To find which of 14 crystals of space group Pmn2_1 reaches a transverse speed of sound of 2.78 km/s to within 0.06 km/s, candidates were calculated in turn using MACE-MPA-0 as implemented in MACE 0.3.16. The candidates and their volume per atom, as known from earlier calculations, are set out below.

```
candidate   volume per atom (Å³)
PdIrSi2                    14.66
NiIrSi2                    13.44
NbCo2MoSi2                 12.91
NiPtSiGe                   14.63
PtIrSi2                    14.86
CuAgSb2Se4                 26.38
CoIrSiGe                   14.00
VNiAs2                     14.94
TiPtSiGe                   16.22
Ba2CdHgO4                  18.32
ZrPtSi2                    15.72
OsAsP                      15.99
ZrHfN                      15.77
FeCoAs2                    13.38
```

The choice was guided by earlier results for crystals of space group Pmn2_1, in which a larger volume per atom usually accompanied a lower transverse speed of sound.

1. The first candidate is CuAgSb2Se4, whose transverse speed of sound comes out as 1.47 km/s.
2. Since the value falls short of the target, the next candidate is Ba2CdHgO4, whose volume per atom is smaller at 18.32 Å³. Its result is 1.98 km/s.
3. This is too low, so a crystal with a smaller volume per atom is taken next: CoIrSiGe, with a volume per atom of 14.00 Å³. It gives 2.74 km/s.

This crystal is therefore the one that was sought, and the search ended there.